Which of these 11 films with (111) faces has a net spin moment per atom of 0.58 μB, within 0.07 μB? We calculate the net spin moment per atom one candidate at a time with LDA in SIESTA 5.4.2. For the geometry, we relied on structures relaxed earlier with PBE. Here is the density of states near the Fermi level of every candidate, as found in earlier calculations.

| candidate | crystal structure | film | DOS within 0.2 eV of the Fermi level (states/eV per atom) |
|---|---|---|---|
| Fe(111) | bcc | 8.2 Å | 1.181 |
| NiPt3(111) | Cu3Au type | 9.0 Å | 1.818 |
| VAg3(111) | Cu3Au type | 9.5 Å | 0.998 |
| FeNi3(111) | Cu3Au type | 4.1 Å | 1.268 |
| Mn3Ga2Fe3(111) | – | 8 Å, Mn at the surface | 1.284 |
| Ga2Fe3Pt3(111) | – | 8 Å, Pt at the surface | 0.778 |
| Ni(111) | fcc | 6.1 Å | 2.047 |
| Ni3Pt(111) | Cu3Au type | 4.2 Å | 2.010 |
| Ga2Fe3Ni3(111) | – | 8 Å, Ni at the surface | 0.861 |
| Ta9Fe2(111) | – | 10 Å, Fe at the surface | 1.436 |
| GaFe3(111) | – | 8 Å, Fe at the surface | 0.971 |

Earlier results for films with (111) faces show that those with a higher density of states near the Fermi level mostly have a smaller net spin moment per atom. We use this to guide the choice.

Our first calculation, for Mn3Ga2Fe3(111), gives 2.04 μB. To bring the value down to the target, we chose a crystal with a higher density of states near the Fermi level, namely Ni3Pt(111) at 2.010 states/eV per atom. The result is 0.62 μB. That matches the target of 0.58 μB, so this crystal is our answer and the search is done.